It was to be determined at which thickness of a film with (10-10) faces the minimum direct gap of ZnSe (wurtzite) comes to 2.096 eV within 0.040 eV. Calculations were performed with SIESTA at the PBE+D3(BJ) level. Calculations can be performed only at the following settings: 3.4, 6.9, 10.3 and 13.8 Å.

The starting point was 13.8 Å, for which 1.817 eV was found. A value below the target was obtained in the first run, which used a setting at one end of the range. The search is therefore continued on the one remaining side, with 10.3 Å. The result is 1.929 eV. The target was approached but not reached. The setting was therefore advanced to 6.9 Å, which gave 2.074 eV. This lies within the tolerance, and the search is ended.